Finding the right ionisation energy among films that contain sodium

Which of 11 films that contain sodium has an ionisation energy of 4.624 eV, within 0.100 eV? We calculate the ionisation energy for one candidate at a time with HSE06@PBE in GPAW. We used crystal structures relaxed earlier with PBEsol.

For reference, the following table lists the band gap of each candidate, taken from earlier calculations.

```
candidate,crystal structure,film,band gap (eV)
BaNaBi(10-10),P-62m,7.4 Å,0.70
Na4HgP2(11-20),R-3m,12.4 Å,1.32
NaC(110),I4_1/acd,11.9 Å,4.42
NaLiAl2O4(010),C2/m,7.1 Å,4.77
NaMgAs(100),P4/nmm,10.9 Å,1.40
NaInTeSe(100),C2/m,8.0 Å,2.63
NaHO(010),P2_1/m,8.4 Å,4.31
Na2CdSnTe4(100),I-42m,4.1 Å,2.06
NaSnN(11-20),P6_3mc,8.3 Å,1.20
Na2PS3(110),C2/m,5.6 Å,4.08
Na2CdCl4(010),Pbam,11.8 Å,5.23
```

The choice is guided by earlier results for films that contain sodium: those whose band gap is larger mostly have an ionisation energy that is higher.

The first candidate is NaC(110), with an ionisation energy of 5.872 eV. That is too high, so we turn to a crystal with a smaller band gap: NaInTeSe(100), whose band gap is 2.63 eV. It gives 6.293 eV. This moves away from the target despite the rule of thumb, a reminder that the band gap is only a rough guide. We continue with NaInTeSe(100) set aside. Since the result is above the target, the next candidate should have a smaller band gap. We pick BaNaBi(10-10) (0.70 eV), which gives 3.125 eV. The last two results, joined by a straight line, suggest a band gap of about 1.61 eV. The closest remaining match is NaMgAs(100), with 1.40 eV, giving 4.619 eV. That makes it the crystal the search was after, and it ends after four runs.